Find, with SevenNet-l3i5 in SevenNet 0.13.0, the share of Ga replaced by Al that gives Ga6PN5 (Cm) a Debye temperature of 540.75 K within 10.00 K. The search is restricted to the settings 0, 33.3, 50, 83.3 and 100 %.

First, at 100 %, the result is 740.19 K. With the extreme setting the value is too high, which leaves settings on one side only. 50 % comes next and gives 580.42 K. The last two runs, joined by a straight line, point to about 38 %. At 33.3 %, the closest available, the result is 544.33 K. This is within the tolerance of the target, so the search ends.